# Search among sheets that contain tellurium for a target interlayer binding energy

Which of 9 sheets that contain tellurium has an interlayer binding energy of 0.35 J/m², within 0.01 J/m²? The interlayer binding energy is calculated one candidate at a time with rev-vdW-DF2 in Quantum ESPRESSO.

For each candidate, the layer spacing from earlier calculations is shown in the table.

```
candidate                           form  layer spacing (Å)
PtTe                parallel, Te over Te               7.54
MoTeSe           turned 180°, Te over Mo               6.81
CoTe2            turned 180°, Te over Co               5.82
PbBi2Te4            parallel, Te over Bi              14.53
GeBi2Te4            parallel, Te over Te              14.92
WTe2          parallel, Te over a hollow               7.11
MoTe2      turned 180°, Te over a hollow               7.27
SnTeS                parallel, Te over S               7.08
GaInTe2       parallel, Te over a hollow               8.66
```

Earlier data on sheets that contain tellurium show a trend. A larger layer spacing mostly comes with a lower interlayer binding energy.

We start with SnTeS, which gives 0.20 J/m².

This is too low. A crystal with a smaller layer spacing is next: CoTe2, with 5.82 Å. It gives 0.57 J/m².

Linear estimate: a layer spacing of about 6.57 Å. Nearest candidate left: MoTeSe, with 6.81 Å. Result: 0.35 J/m².

This is the crystal sought. The search ends after three runs.